# Going through crystals of two elements to hit a chosen density

The question is which of 13 crystals of two elements reaches a density of 3.671 g/cm³, give or take 0.600 g/cm³. Each candidate gets its own PBEsol calculation in VASP. What we do know up front is the mean atomic mass of every candidate:

```
candidate   structure  mean atomic mass (u)
SrO         rock salt                 51.81
MgP4           P2_1/c                 29.64
YO          rock salt                 52.45
NbSe        NiAs type                 85.94
SbTe3             R3m                126.14
Nb3Sn      Cu3Au type                 99.36
TaAu3           Fm-3m                192.96
GaPt7           Fm-3m                179.41
Al7Ni           P-6m2                 30.95
Al3Cu4         I4/mmm                 47.88
Hg2O            Pn-3m                139.06
GeS2           I4/mcm                 45.58
Ti2Mo3           C2/m                 76.72
```

Earlier results for crystals of two elements show that those with a higher mean atomic mass mostly have a higher density. We can use that to guide the choice.

We begin with MgP4 and get a density of 2.550 g/cm³.

Since the result is below the target, we pick Al3Cu4 with its higher mean atomic mass of 47.88 u. That gives 6.208 g/cm³.

The linear estimate from the last two results says mean atomic mass should be about 35.23 u. We take Al7Ni, with 30.95 u, the closest left, and get 3.367 g/cm³.

This crystal fits, and the search ends after three runs.